**Finding the biaxial strain in the (0001) plane at which ScAlN2 (R-3m) reaches a target minimum optical phonon frequency**

Using VASP at the PBEsol level, I search for the biaxial strain in the (0001) plane that brings the minimum optical phonon frequency of ScAlN2 (R-3m) to 209.65 cm⁻¹, with a tolerance of 0.70 cm⁻¹. I could only run calculations at -1.6, -0.8, 0, +0.8 and +1.6 %, so the answer is restricted to these settings.

I start at −1.6 % and obtain 223.24 cm⁻¹. I began at an extreme of the setting range and obtained a value above the target. That left settings on one side only, and I continued with 0 %, which yielded 217.07 cm⁻¹. From a linear estimate based on the last two runs, I expect the target near +1.92 %. I run the closest available setting, +1.6 %, and obtain 209.47 cm⁻¹. The result agrees with 209.65 cm⁻¹ within the tolerance, which concluded the search. In total I made three runs.